The aim is to find, among 9 films with (101) faces, one with an ionisation energy of 4.4 eV, within 0.1 eV. We calculate the ionisation energy for one candidate at a time with PBEsol in GPAW. Earlier calculations give the band gap of each candidate, listed below.

```
candidate      crystal structure              film  band gap (eV)
YVO4(101)                 I4_1/a            13.7 Å            2.9
TeO2(101)               P4_32_12             8.1 Å            2.3
HfO2(101)               P4_2/nmc             8.8 Å            4.1
HfGeO4(101)               I4_1/a             8.8 Å            3.3
Zr4HfO10(101)               I4/m             8.5 Å            3.9
SiGe2(101)              I4_1/amd  11.6 Å, H-capped            0.9
InTlSe2(101)              I4/mcm             7.8 Å            1.3
SiO2(101)                 rutile             6.8 Å            4.5
TiO2(101)               I4_1/amd            14.0 Å            2.4
```

For films with (101) faces, earlier results point to a rule: a larger band gap usually means a higher ionisation energy. That guides the choice of candidates. The search begins with YVO4(101), at 6.0 eV. Since that is too high, we pick InTlSe2(101), whose band gap is smaller at 1.3 eV. Its result is 5.0 eV. That is too high, so next comes a crystal with a smaller band gap: SiGe2(101), at 0.9 eV. It gives 4.4 eV. That fits, so the search stops with this crystal.